To find the biaxial strain in its plane giving Mo2Te3S (single layer) a maximum zone-centre phonon frequency without LO shift of 369.00 cm⁻¹ (tolerance 1.00 cm⁻¹), a series of r2SCAN calculations was carried out in VASP 6.6.1. Calculations are available only at 0, +1.2, +2.4 and +4.8 %.

The search begins at 0 %, which gives 374.45 cm⁻¹. With the first result too high at an end of the range, only one side of the settings was left to try. Setting +1.2 % came next and yielded 369.53 cm⁻¹. This meets the target within the tolerance, so the search is complete after two runs.